This part of the data set looks for a crystal among 10 crystals that contain gallium whose bulk modulus is 49.22 GPa, to within 4.00 GPa. Candidates are calculated one after the other with PET-OMat-S in UPET 0.3.1.

Earlier calculations give the formation energy of each candidate, and these values are listed in the following table.

```
candidate           formation energy (eV/atom)
AlGa2InSb4 (Cm)                          -0.12
AlGa4Sb3As2 (R3m)                        -0.19
Al2GaAsP2 (Imm2)                         -0.51
Ga2In3As4P (R3m)                         -0.25
Y2Al3Ga3N8 (Pm)                          -0.99
NbMnGa2 (Pmn2_1)                         -0.14
Al3GaIn2Sb6 (P3m1)                       -0.11
AlGaAsN (Pm)                             -0.42
Y3Sc2GaN6 (P3m1)                         -1.49
Al5Ga3In2Sb10 (Pm)                       -0.12
```

The choice of candidates followed a trend seen in earlier results for crystals that contain gallium, where a higher formation energy mostly comes with a lower bulk modulus. The search starts with AlGa2InSb4, whose bulk modulus comes out at 42.80 GPa. Since the value lies below the target, the search moves to a lower formation energy and takes AlGa4Sb3As2 (-0.19 eV/atom), which yields 49.32 GPa. That result matches the target of 49.22 GPa, so this crystal is the one that was sought.